Which of 12 crystals that contain yttrium has a formation energy of -1.92 eV/atom, within 0.10 eV/atom? We calculate the formation energy with SevenNet-0 in SevenNet, one candidate at a time.

We already know the mean nearest-neighbour distance of each candidate from previous calculations. The values are as follows.

```
candidate      structure  mean nearest-neighbour distance (Å)
YMnAs2            P4/nmm                                2.655
YScGa2O6           P-3m1                                2.006
YRu2            P6_3/mmc                                2.779
LaYTa2O8              C2                                1.988
YSc4Al2N7             Cm                                2.125
KYZn6P5             I4mm                                2.558
YSc3In4O12            R3                                2.123
YOs2            P6_3/mmc                                2.788
YScInN3             Imm2                                2.317
YScSi2O7              C2                                1.742
YHF         half-Heusler                                2.385
YVRu2             P4/mmm                                2.688
```

For crystals that contain yttrium, earlier results link a larger mean nearest-neighbour distance to a higher formation energy in most cases. We let this steer the search. For LaYTa2O8, our first candidate, the formation energy is -3.28 eV/atom. The result falls short, so we pick YHF, whose mean nearest-neighbour distance is larger at 2.385 Å. We obtain -1.95 eV/atom. This is the crystal we are looking for, so the search stops here.